**Selecting a crystal by band gap from among crystals that contain cadmium**

Target: a band gap of 0.337 eV, within 0.070 eV, among 12 crystals that contain cadmium. Candidates are calculated sequentially with PBE in GPAW 26.7.0. All structures were first relaxed with r2SCAN and then used unchanged in the calculations. For all candidates, the mean atomic mass is available in advance:

\begin{tabular}{lrr}
\hline
candidate & structure & mean atomic mass (u) \\
\hline
Cd5PbSe4S2 & Cm & 96 \\
CdZnS2 & Ima2 & 60 \\
AlCdS2Cl & P2/m & 48 \\
CdSiBi2 & I-42d & 140 \\
ZrCdO3 & cubic perovskite & 50 \\
MgCdSeS & P3m1 & 62 \\
CdSi2SnO7 & C2 & 36 \\
HgCdSe2 & P4/mmm & 118 \\
NbCd & Pmma & 103 \\
CdPbTe2 & P3m1 & 144 \\
Zn2Cd3HgSe6 & Cm & 95 \\
Cd2Hg2Te3Se & Pmmm & 136 \\
\hline
\end{tabular}

For crystals that contain cadmium, earlier calculations indicate that a smaller band gap mostly accompanies a higher mean atomic mass. The candidates are ranked accordingly.

The calculation for HgCdSe2, the first candidate, yields a band gap of 0.000 eV. As the value falls short of the target, a crystal with a lower mean atomic mass is chosen next. This is NbCd, at 103 u, and the result is 0.000 eV. Since the value is too low, Zn2Cd3HgSe6 is tried next because of its lower mean atomic mass of 95 u. Its result is 0.367 eV. This is the crystal the search was looking for, so it ends here.